Among 15 gold-doped crystals, I am looking for one with a change in volume per atom of 2.27 %, within 0.10 %. I calculate the change in volume per atom one candidate at a time with PBEsol in VASP. For each candidate, the distance to the site's neighbours from earlier calculations is listed below.

```
candidate    crystal structure                                                                 defect  mean distance to neighbours (Å)
ZnGaTlO4                   R3m                                             Au-doped, cell of 28 atoms                             2.16
RuB2                      Pmmn                                             Au-doped, cell of 24 atoms                             2.27
ZnSnO3                     R3c                                             Au-doped, cell of 40 atoms                             2.18
Al2CuIr                 P6_3mc                                             Au-doped, cell of 32 atoms                             2.68
BaPd2              cubic Laves                                             Au-doped, cell of 24 atoms                             2.80
Li3Ag3BrCl5               P3m1                                             Au-doped, cell of 36 atoms                             2.77
HgCdTe2                   P3m1                                             Au-doped, cell of 36 atoms                             2.70
ZnGeN2                     R3m                                             Au-doped, cell of 28 atoms                             2.17
Co2NiS4                 spinel                                             Au-doped, cell of 28 atoms                             2.33
Li2CuO2                   Immm                                             Au-doped, cell of 25 atoms                             2.01
Zn5SeS4                     Cm                                             Au-doped, cell of 30 atoms                             2.44
Co3NiSi4                    R3                                             Au-doped, cell of 32 atoms                             2.62
AlAg                      R-3m                                             Au-doped, cell of 32 atoms                             2.84
Al3Pd2                    C2/m  Au-doped, −1.5% biaxial strain in the (11-20) plane, cell of 30 atoms                             2.71
Ni                         fcc                                             Au-doped, cell of 27 atoms                             2.52
```

Among gold-doped crystals, earlier results show that a larger distance to the site's neighbours mostly goes with a smaller change in volume per atom. I let this guide which candidate to try.

The first candidate is Au-doped ZnGaTlO4, with a change in volume per atom of 2.80 %.

Above target, so the next candidate is Au-doped RuB2, with a larger distance to the site's neighbours of 2.27 Å. It gives 2.29 %.

I therefore ended the search here, since this is the crystal I set out to find.